This section looks for a band gap of 9.7 eV, to within 0.2 eV, among 13 crystals of three elements. The band gap of each candidate is computed separately with HSE06@PBE in GPAW. Before these calculations, all structures had been relaxed with PBE.

The table below gives the known mean atomic mass of every candidate.

```
candidate         mean atomic mass (u)
CsAgF2 (R-3m)                       70
Ge2TeSe (R-3m)                      88
Na3Li3Sb2 (P3m1)                    42
Y3TaO7 (Cmmm)                       51
Cd3TeSe2 (Imm2)                    104
Li3GeC2 (Imm2)                      20
K4CdP2 (R-3m)                       47
NaLi3F4 (Pm-3m)                     15
HgCdSe2 (C2)                       118
Ba2Ta2O7 (Fd-3m)                    68
ZnPbSe2 (P3m1)                     108
Ta2Zn2O7 (C2/m)                     55
ZnCd3Te4 (P3m1)                    114
```

Among crystals of three elements, a higher mean atomic mass has mostly gone with a smaller band gap in earlier results, and the search uses this as a guide.

Starting with HgCdSe2, the result is 0.8 eV.

Being below the target, this calls for a lower mean atomic mass. NaLi3F4, at 15 u, gives 9.8 eV.

With a result inside the tolerance, this is the crystal sought, found after two runs.